Which of 9 crystals that contain germanium has a Young's modulus of 57 GPa, within 3 GPa? Candidates are calculated one at a time with PET-OMAD-S in UPET 0.3.1. The following table gives the volume per atom of every candidate. These values come from earlier calculations.

```
candidate,structure,volume per atom (Å³)
LaSiGe,P6_3/mmc,22.001
Ge9Sn,R3m,23.951
Pt6Si2Ge,Fmmm,15.636
ZrPd12Si3Ge2,P-6,14.536
Ge3SnSe4,Cmmm,22.641
CuGeP2,I-42d,18.331
LiAg2Ge,Heusler,15.587
PdPt3SiGe3,I4mm,15.341
Ba3GeSe4,P4/mmm,32.443
```

Among crystals that contain germanium, a larger volume per atom has mostly gone together with a lower Young's modulus in earlier results, and the choice was made accordingly.

Pt6Si2Ge is calculated first. Its Young's modulus is 137 GPa.

The value is above the target, and Ba3GeSe4, with a larger volume per atom of 32.443 Å³, is tried next. It gives 54 GPa.

This is the crystal being searched for, and the search ends after two runs.